We want to find the biaxial strain in the (001) plane at which the volume per atom of SnO2 (rutile) reaches 13.2 Å³, within 0.1 Å³. We answer this with calculations using PET-OMat-S in UPET 0.3.1. The runs are limited to 0, +1.5, +3 and +4.5 %.

We begin with a run at 0 %. It gives 12.6 Å³.
The value so far is too low. We know that stretching a crystal usually gives it more volume. So the next run used +1.5 %. It gave 12.9 Å³.
We draw a straight line through the last two results. It meets the target at about +3.0 %. So we run at +3 %, the closest available setting, and get 13.2 Å³.
This is within the tolerance, and the search is finished.